**Finding the biaxial strain in the (001) plane that gives TiVO4 (I-4m2) a target in-plane stress**

At which biaxial strain in the (001) plane does the in-plane stress of TiVO4 (I-4m2) reach 2.51 GPa, within 0.40 GPa? Calculations with PBEsol in VASP answer this. Calculations are available only at the following settings: -1.5, -0.75, +0.75 and +1.5 %.

The search begins at -0.75 %, with a result of -2.10 GPa. So far the result is too low. It is known that more stretching needs more tensile stress. The search therefore continues with +0.75 % and obtains 2.28 GPa. The search is complete, since the result now meets the target of 2.51 GPa within the tolerance. It used two runs.